Target maximum zone-centre phonon frequency without LO shift: 634 cm⁻¹, within 10 cm⁻¹. Candidates: 14 crystals of four elements. Calculated one by one, PET-OMat-S, UPET.

Below is the mean nearest-neighbour distance for every candidate, taken from earlier calculations.

```
candidate            mean nearest-neighbour distance (Å)
TiNbSi2Ge2 (C2)                                     2.60
Al2Ga2InP5 (R3m)                                    2.39
Sc2Ni2Br3N3 (P-6m2)                                 2.20
Ta4Co6CuAg (Cm)                                     2.50
Mg3Cd3SeS5 (Cm)                                     2.51
TaNi6Si3Ge3 (P-6m2)                                 2.43
NdFeCuSi3 (P-6m2)                                   2.53
AlGa5As2N4 (Cm)                                     2.05
Li2V3MnO8 (R3m)                                     1.97
InAu2PdSn4 (P2/m)                                   2.79
HfTi2NbO8 (C222)                                    2.00
TiAl2CoNi2 (Amm2)                                   2.44
Y2ScAl2N5 (C2/m)                                    2.10
Pb2BiAsS6 (C2/m)                                    2.58
```

Among crystals of four elements, earlier results link a larger mean nearest-neighbour distance to a lower maximum zone-centre phonon frequency without LO shift in most cases. The choice follows this.

First calculation, TiNbSi2Ge2: 361 cm⁻¹.

Under target, so smaller mean nearest-neighbour distance next. Candidate Sc2Ni2Br3N3, mean nearest-neighbour distance 2.20 Å. Result: 425 cm⁻¹.

This is below the target, so a crystal with a smaller mean nearest-neighbour distance is next: HfTi2NbO8, with 2.00 Å. It gives 790 cm⁻¹.

From the last two results, a straight line points to a mean nearest-neighbour distance of about 2.09 Å. Ran Y2ScAl2N5 (2.10 Å): 620 cm⁻¹.

Linear estimate: mean nearest-neighbour distance near 2.09 Å. Nearest remaining candidate is AlGa5As2N4, at 2.05 Å. Got 629 cm⁻¹.

AlGa5As2N4: 629 cm⁻¹. On target. Finished.